The question here is which of 16 films that contain gallium has an electron affinity of 4.65 eV, within 0.06 eV, with the electron affinity calculated for one candidate at a time at the PBEsol level in VASP.

As a starting point, the band gap of every candidate is available from earlier calculations, and these values are given in the following table.

```
candidate          crystal structure    film  band gap (eV)
Ga4InP5(11-20)                   R3m   3.9 Å          1.766
AlGa2As3(100)                   Imm2   6.0 Å          0.185
Sc2AlGa3N6(10-10)               P31m  14.8 Å          2.018
Ga2AsN(110)                     C2/m   3.4 Å          0.373
AlGa2As2P(010)                  Imm2  17.8 Å          0.800
GaIn2P3(11-20)                  P3m1   4.1 Å          1.755
ScGaHgO4(11-20)                  R3m   5.0 Å          2.378
GaAlP2(100)                   Pmn2_1   5.8 Å          1.100
Al4GaAs5(100)                    I-4  13.5 Å          0.559
GaInCu2O4(10-10)               P-3m1   8.2 Å          0.390
GaHO2(010)                      Pnma   7.4 Å          2.554
Al2Ga3As2P3(100)                Imm2   7.8 Å          1.049
Ga3In2Sb5(11-20)                 R3m   8.9 Å          0.593
Ga2AsP(110)                    I-42d  13.7 Å          0.735
Ga5SbAs2P2(100)                 Imm2   8.0 Å          0.570
Al2GaN3(100)                  Cmc2_1  14.1 Å          2.785
```

Among films that contain gallium, earlier results indicate that a larger band gap mostly goes together with a smaller electron affinity, which served as a guide in selecting the next candidate.

The first calculation, for Sc2AlGa3N6(10-10), returns 2.21 eV. Since the target is undershot, the next candidate is AlGa2As3(100), whose band gap is smaller at 0.185 eV, and it returns 4.95 eV. On a linear estimate from the two latest results, the target corresponds to a band gap of roughly 0.386 eV, so GaInCu2O4(10-10) (0.390 eV), the closest of those left, is calculated next and yields 4.69 eV. This value matches the target of 4.65 eV within the tolerance, so this crystal is the one sought.